Screening crystals of space group C222_1 by band gap

The search looks among 9 crystals of space group C222_1 for one with a band gap of 4.35 eV ± 0.20 eV. Candidates are calculated one by one with HSE06@PBE in GPAW 26.7.0. Before the property calculations, each structure was relaxed with PBE.

The following table gives the known mean atomic mass of every candidate.

| candidate | mean atomic mass (u) |
|---|---|
| SnO2 | 50.24 |
| CO2 | 14.67 |
| AlGaBP3 | 33.41 |
| GaPO4 | 27.45 |
| GeO2 | 34.88 |
| Li2CdSiO4 | 27.30 |
| SiO2 | 20.03 |
| Si3GeC2 | 30.15 |
| SiPbO4 | 49.88 |

Earlier results for crystals of space group C222_1 show that those with a higher mean atomic mass mostly have a smaller band gap. This guides the choice of candidates. First, Si3GeC2 is calculated. Its band gap is 1.00 eV. Since the value is below the target, the next candidate has a lower mean atomic mass: CO2 at 14.67 u, giving 9.22 eV. From a straight line through the last two points, the target lies at a mean atomic mass of about 23.84 u, so Li2CdSiO4, the nearest remaining candidate at 27.30 u, is next and gives 4.42 eV. The search therefore ends: this is the crystal sought.